### Matching a wanted elastic constant C33 within crystals that contain aluminium

This section looks for an elastic constant C33 of 306 GPa, within 10 GPa, among 12 crystals that contain aluminium. We compute the elastic constant C33 of each candidate separately, with PET-OMAD-S in UPET. The volume per atom of each candidate is known from earlier calculations. The values are listed below.

| candidate | structure | volume per atom (Å³) |
|---|---|---|
| TiAlC2 | R-3m | 9.77 |
| Al5AsP4 | I-4m2 | 20.92 |
| Al4Ga2P5N | P3m1 | 18.79 |
| Hf4AlN3 | P6_3/mmc | 13.41 |
| Al2PN | R3m | 14.95 |
| Zn2AlAg2As | P4mm | 16.87 |
| Al2GaInBN5 | R3m | 10.69 |
| AlAgAu | R3m | 16.43 |
| TiAl3C3 | P6_3/mmc | 10.88 |
| NaLiAl2Se4 | P4/mmm | 18.94 |
| ZrHfAlN3 | I4mm | 10.73 |
| Al3As2N | I-4m2 | 17.75 |

The choice follows a trend seen in earlier results for crystals that contain aluminium. Those with a larger volume per atom mostly have a lower elastic constant C33. First comes Al5AsP4. Its result is 116 GPa. Too low. The next candidate should have a smaller volume per atom. Al2PN, at 14.95 Å³, gives 271 GPa. A linear estimate from the last two results points to a volume per atom near 13.60 Å³. The closest remaining candidate is Hf4AlN3 (13.41 Å³). Its result is 294 GPa. Since the result is too low, ZrHfAlN3 comes next. Its volume per atom of 10.73 Å³ is smaller. The calculation gives 465 GPa. Since the result is too high, TiAl3C3 comes next. Its volume per atom of 10.88 Å³ is larger. The calculation gives 302 GPa. This meets the target of 306 GPa, so the search ends here.